The runs below search for the strain along [110] under uniaxial stress that gives SiGeSn2 (P-4m2) a transverse strain of 0.327 %, allowing 0.030 % either way. They were done with PBE in VASP. The settings covered by the runs are -1, -0.5, +0.5 and +1 %. No other settings can be checked with this data.

Starting at -0.5 %, the calculation gives 0.159 %.

The current value is too low, and a crystal that is stretched in one direction usually shrinks across it. The search therefore moves to -1 %, which gives 0.316 %.

This meets the target of 0.327 % within the tolerance. The search took two runs in total.